The target is a work function of 4.613 eV, with a tolerance of 0.040 eV. We compute candidates from 12 films that contain copper one after the other, using PBEsol in VASP. Earlier calculations give the mean nearest-neighbour distance for every candidate, as the following table shows.

| candidate | crystal structure | film | mean nearest-neighbour distance (Å) |
|---|---|---|---|
| Cu3Se2(100) | P-42_1m | 6.2 Å | 2.322 |
| Al4Cu(001) | Immm | 7.0 Å | 2.692 |
| AlCoCuIr(110) | – | 8 Å, Co at the surface | 2.466 |
| Mg2Al3CdCu2(001) | – | 14 Å, Cd at the surface | 2.558 |
| CeCuSb2(100) | P4/nmm | 4.3 Å | 2.759 |
| InCu2Au2Sn(001) | – | 13 Å, In at the surface | 2.683 |
| Co3Cu2Si4(111) | – | 9 Å, Cu at the surface | 2.250 |
| CuPd3(100) | I4/mmm | 7.6 Å | 2.636 |
| CuAuSn2(010) | Imm2 | 5.3 Å | 2.639 |
| CoCuSi4(11-20) | R-3m | 5.8 Å | 2.317 |
| ZrCuSiAs(100) | P4/nmm | 3.6 Å | 2.452 |
| NiCu(001) | C2/m | 11.5 Å | 2.412 |

Among films that contain copper, a larger mean nearest-neighbour distance has mostly gone together with a smaller work function in earlier results, and the search makes use of this.

We begin with CuPd3(100) and find 5.104 eV.

Too high. Next comes CeCuSb2(100), with a larger mean nearest-neighbour distance of 2.759 Å. We obtain 3.879 eV.

A linear estimate from the last two results places the target near a mean nearest-neighbour distance of 2.685 Å. We take InCu2Au2Sn(001), the closest remaining candidate at 2.683 Å, and obtain 4.353 eV.

The last two results define a line that meets the target at a mean nearest-neighbour distance of roughly 2.641 Å. We choose CuAuSn2(010), with 2.639 Å, and get 4.431 eV.

The search ends here without a match. The results so far and the search rule place the wanted mean nearest-neighbour distance between 2.636 Å and 2.639 Å, but none of the untried candidates falls in that range. The closest value comes from CuAuSn2(010), at 4.431 eV.